The aim here is to find the biaxial strain in the (10-10) plane at which the volume per atom of MgZnO2 (P-6m2) equals 10.940 Å³ to within 0.006 Å³. The calculations use rigid-ion Morse as implemented in LAMMPS. Calculations are available only at -1.5, -1, -0.5 and 0 %.

Beginning at 0 %, the calculation returns 11.015 Å³. So far the value is too high. It is known that stretching a crystal usually gives it more volume. The next run accordingly used -0.5 % and obtained 10.977 Å³. From a linear estimate through the last two points, the target lies at about -0.99 %. The next run therefore uses -1 % and gives 10.938 Å³. This lies within the tolerance, and the search ends after three runs.